I look for the biaxial strain in the (0001) plane at which the mean nearest-neighbour distance of SiSnC2 (P3m1) comes to 1.941 Å, within 0.001 Å, using PBEsol in VASP. I could only run the calculations at -2.25, -1.5, -0.75 and 0 %.

I start at 0 %, which gives 1.954 Å. So far the result is too high, and stretching a crystal usually moves its atoms apart. I therefore tried -1.5 % next and got 1.941 Å. That is close enough to the target of 1.941 Å, and the search ends here.